Identification of a crystal of prescribed band gap among crystals of two elements

Among 12 crystals of two elements, the one with a band gap of 6.2 eV, within 0.2 eV, was sought. The band gap was calculated for one candidate at a time with evGW@r2SCAN in VASP. The structures used had been relaxed beforehand with HSE06. For all candidates, the mean atomic mass is known in advance, as listed below.

```
candidate            mean atomic mass (u)
MgTe (wurtzite)                     75.95
SnSe2 (I-42d)                       92.22
MgS (zinc blende)                   28.18
SiC (P6_3mc)                        20.05
Bi2O3 (P-3m1)                       93.19
Rb2O (antifluorite)                 62.31
SiGe (P-3m1)                        50.36
ZrO2 (P2_1/c)                       41.07
GaSb (zinc blende)                  95.74
ZnS (zinc blende)                   48.72
GeSe2 (I-42d)                       76.86
SnS2 (I-42d)                        60.94
```

In the search, use was made of the tendency, seen in earlier results for crystals of two elements, of a higher mean atomic mass to go mostly with a smaller band gap. The search was begun with SnS2, for which 4.0 eV was obtained. A crystal with a lower mean atomic mass was needed after this low value, and MgS, at 28.18 u, was calculated, giving 6.1 eV. This crystal is thus the one that was looked for, and no further candidates were calculated.